Which share of Mg replaced by Ca brings the bulk modulus of MgSe (rock salt) to 45 GPa, within 1 GPa? SevenNet-0 calculations in SevenNet 0.13.0 give the answer. Calculations can be done at 0, 25, 50, 75 and 100 % and at no other settings.

The first run, at 50 %, gives 60 GPa. Too high. One run gives no direction, so the second is at 75 %, giving 50 GPa. The last step moved toward the target but fell short, so the next run is at 100 %, further on. It gives 45 GPa. The target, 45 GPa, is reached within tolerance, so the search ends here after three runs.